Screening of crystals of two elements with respect to band gap

A crystal with a band gap of 1.08 eV, within 0.20 eV, was searched for among 14 crystals of two elements. To this end, the band gap was computed with the unnamed code, using PBEsol, for one candidate at a time.

Earlier calculations provide the shortest interatomic distance for every candidate. These values are given below.

| candidate | structure | shortest distance (Å) |
|---|---|---|
| FeAs2 | Pnnm | 2.327 |
| NaI | rock salt | 3.201 |
| Ni2P | P-62m | 2.181 |
| LiF | zinc blende | 1.867 |
| FeCo | CsCl type | 2.425 |
| Ag2S | antifluorite | 2.637 |
| Rb3P | Fm-3m | 3.556 |
| SiO2 | P4_32_12 | 1.619 |
| ZnO | Pm-3n | 1.972 |
| SiO2 | Imma | 1.605 |
| ZrSe2 | CdI2 type | 2.655 |
| MnPt | P4/mmm | 2.679 |
| Ga2Se3 | Cc | 2.343 |
| ZrCl4 | P2/c | 2.317 |

For crystals of two elements, earlier results indicate that the band gap is mostly smaller when the shortest interatomic distance is larger. This relation was applied in selecting the candidates.

Initially, MnPt was calculated, and its band gap was found to be 0.00 eV.

The result lay below the target. Accordingly, a candidate with a smaller shortest interatomic distance was selected, namely FeCo (2.425 Å), which gave 0.00 eV.

As the value was too low, Ni2P was taken next because of its smaller shortest interatomic distance of 2.181 Å. A value of 0.00 eV was obtained.

Since the value fell short of the target, ZnO, with a smaller shortest interatomic distance of 1.972 Å, was calculated next, yielding 1.02 eV.

Since this result lies within the tolerance, the search was concluded with this crystal.